**Solving for the pressure at which MnGaPd2 (Heusler) reaches a target Fermi velocity**

The target is a Fermi velocity of 6.282 ×10⁵ m/s for MnGaPd2 (Heusler), within 0.010 ×10⁵ m/s. The setting to vary is the pressure. Each run uses PBEsol in Quantum ESPRESSO. The available settings are 0, 5, 10 and 20 GPa. No others can be used.

First run: at 0 GPa, the value is 6.534 ×10⁵ m/s. An extreme setting was tried first. The value there is too high. Only one direction is left open. Setting 10 GPa is run next. It yields 6.428 ×10⁵ m/s.

A linear estimate puts the target at about 23.8 GPa. The closest setting we can use is 20 GPa. This yields 6.283 ×10⁵ m/s. The target of 6.282 ×10⁵ m/s is met within the tolerance. The search stops here.